This section determines the biaxial strain in the (001) plane at which the mean nearest-neighbour distance of NiCuRh (I4mm) reaches 2.5359 Å, within 0.0008 Å. The answer is obtained from PBE calculations in Quantum ESPRESSO 7.5. The available runs are restricted to the settings -1, 0, +1 and +2 %.

A first calculation at −1 % gives 2.5477 Å. Because the initial run was made at the extreme setting and its value was too high, the search could continue in one direction only. At 0 % the value is 2.5422 Å.

From the last two runs, a linear estimate puts the target at approximately +1.1 %. The next run is therefore at +1 %, the nearest setting available, and gives 2.5360 Å. With this result the target of 2.5359 Å is met within the tolerance, and the search ends.